The exercise asked at which biaxial strain in the (100) plane the density of TiSi2GeO8 (Immm) reached 4.64 g/cm³, within 0.01 g/cm³. Calculations with rigid-ion Morse in LAMMPS 22 Jul 2025 were used to answer it. Only -2, -1, 0, +1 and +2 % were open to calculation, so the answer had to be chosen from among these values.

Starting at 0 %, we found 4.62 g/cm³. Given a value that was too low, and given that stretching a crystal usually lowers its density, the search moved to −1 %. The calculation returned 4.68 g/cm³. We found that the target of 4.64 g/cm³ fell between the results for −1 % and 0 %, which were adjacent settings. Neither was within the tolerance. The best available setting was therefore 0 %, with 4.62 g/cm³, and a straight line between the two results suggested about −0.3 %.